Selecting a crystal by formation energy among crystals that contain niobium

Task: among 12 crystals that contain niobium, find one with a formation energy of −0.8169 eV/atom (tolerance 0.0500 eV/atom). Method: LDA, in SIESTA 5.4.2, one candidate per run. The mean nearest-neighbour distance of each candidate is known from earlier calculations:

| candidate | structure | mean nearest-neighbour distance (Å) |
|---|---|---|
| Nb3Ag2TeS6 | Amm2 | 2.4591 |
| NbB2 | P6/mmm | 1.9926 |
| Nb2SeS3 | P3m1 | 2.4764 |
| ZrNb2WSe8 | Imm2 | 2.5838 |
| Ti2NbWO8 | Pm | 1.9408 |
| NbW2MoS8 | P-6m2 | 2.4071 |
| NbGa2 | P6/mmm | 2.6114 |
| Nb3CN2 | P-6m2 | 2.2070 |
| Ta2Nb3N5 | R-3m | 2.1700 |
| NbSbP2Cl2 | P-6m2 | 2.6273 |
| TaNb3As2N2 | Pmm2 | 2.3723 |
| TiNbSiC | R3m | 2.2598 |

Earlier results for crystals that contain niobium show that those with a larger mean nearest-neighbour distance mostly have a higher formation energy. This guides the choice among the candidates.

1. The first candidate is Ti2NbWO8. Its formation energy: −3.0943 eV/atom.
2. Below the target, so the choice moves to a larger mean nearest-neighbour distance. NbSbP2Cl2 (2.6273 Å) gives −0.3039 eV/atom.
3. A straight line through the last two results puts the target at a mean nearest-neighbour distance of about 2.5011 Å. Nearest among those left: Nb2SeS3 (2.4764 Å), which gives −1.2059 eV/atom.
4. The linear estimate for the mean nearest-neighbour distance is about 2.5415 Å, and of the remaining candidates ZrNb2WSe8 comes nearest, with 2.5838 Å. It gives −0.8478 eV/atom.

This meets the target of −0.8169 eV/atom, so the search ends with this crystal.